The task is to find, among 12 crystals that contain magnesium, a crystal whose volume per atom is 21.4 Å³ within 0.6 Å³. The calculations use PBEsol in VASP. They are done one candidate at a time. The mean atomic mass is available for all candidates:

```
candidate       structure  mean atomic mass (u)
MgZn3Cd4Te8         I-4m2                   106
Mg3Zn5O8             P3m1                    33
Mg2Co           CdI2 type                    36
MgPdF6                R-3                    31
MgCdO2              I-42d                    42
Mg2Cd2SeS3           Amm2                    56
MgCdCu4             I-4m2                    65
Mg3SnTe2Se2          Pmmm                    76
Mg6Zn4CdHgO12          P1                    38
Li2MgMn3O8           R-3m                    24
GdMgFe4             F-43m                    67
Mg3Ti2ZnSi2O12         P1                    24
```

Earlier results for crystals that contain magnesium show a trend. Those with a higher mean atomic mass mostly have a larger volume per atom. We use this to guide the choice. First candidate: Mg3Ti2ZnSi2O12, with a volume per atom of 10.9 Å³. Too low. The next choice is MgCdCu4, whose mean atomic mass is higher, at 65 u. Its result is 14.0 Å³. The last result is too low. So the next candidate has a higher mean atomic mass: MgZn3Cd4Te8, at 106 u. It gives 31.7 Å³. The linear estimate from the last two results is a mean atomic mass of about 82 u. Among the remaining candidates, Mg3SnTe2Se2 is nearest, with 76 u. The result is 24.8 Å³. Above the target, so we move to a lower mean atomic mass. GdMgFe4 (67 u) yields 14.3 Å³. The search ends here without a match. From the results so far and the rule that guided the search, the wanted crystal should have a mean atomic mass between 67 u and 76 u. None of the untried candidates has a mean atomic mass in that range. The closest result was that of Mg3SnTe2Se2, at 24.8 Å³.